At which biaxial strain in the (0001) plane does the mean nearest-neighbour distance of SnSeS (P-3m1) reach 2.6487 Å, within 0.0010 Å? Calculations with vdW-DF-cx in SIESTA 5.4.2 should answer this. Only a fixed set of settings can be run here: -2.4, -1.6, -0.8 and 0 %.

Run one is at 0 % and yields 2.6743 Å.

We are too high at the moment. Since stretching a crystal usually moves its atoms apart, -0.8 % is the sensible next step. It comes out at 2.6656 Å.

A straight line through the last two runs reaches the target at about -2.35 %. The nearest available setting is -2.4 %, which gives 2.6485 Å.

Close enough to the target of 2.6487 Å. The search ends after three runs.